For CaLu2ZrCu4 (R-3m), a uniaxial stress of 0.44 GPa is wanted, within 0.10 GPa. The strain along [0001] under uniaxial stress that gives it is found from PBE calculations in GPAW 26.7.0. Calculations can be carried out at -1.5, -0.75, +0.75 and +1.5 %, and at no other settings.

The first run is made at -1.5 %. It gives -1.23 GPa. -0.75 % is chosen next. The reason is that the current value is too low and more stretching needs more tensile stress. The run at -0.75 % gives -0.58 GPa.

A straight line through the last two runs reaches the target at about +0.43 %. The nearest available setting is +0.75 %. It gives 0.51 GPa. The result is close enough to 0.44 GPa, and the search is complete.